The strain along [100] under uniaxial stress required for Ti4NbN5 (C2/m) to have a uniaxial stress of -4.76 GPa, within a tolerance of 0.60 GPa, is found through a series of PET-OMAD-S calculations in UPET. Runs can be carried out at -2, -1, +1 and +2 %, and at no other setting.

The search begins at +1 %, where the result is 2.98 GPa.

It is known that more stretching needs more tensile stress. As the result so far is too high, the search moves to -1 %, where the value is -3.06 GPa.

The last two runs, joined by a straight line, point to roughly -1.6 %. At -2 %, the closest setting that can be used, the result is -5.99 GPa.

The search ends without a setting that satisfies the tolerance. The results for -2 % and -1 %, adjacent among the available settings, bracket the target of -4.76 GPa without falling within the tolerance of it. The closest result is -5.99 GPa, obtained with -2 %. A straight line between the two results meets the target near -1.6 %.